We look for the share of Ag replaced by Ni that gives AlAg (R-3m) a density of states near the Fermi level of 0.36 states/eV per atom, within 0.01 states/eV per atom, using PBE calculations in the unnamed code. You may choose from 0, 25, 50, 75 and 100 %, and no other settings are possible.

We start at 25 % and obtain 0.39 states/eV per atom.

The value is too high. One run alone does not tell the direction, so we try 50 % next and get 0.40 states/eV per atom.

Wrong direction. On the other side, at 0 %, the result is 0.36 states/eV per atom.

With this, the result is within the tolerance and we stop after three runs.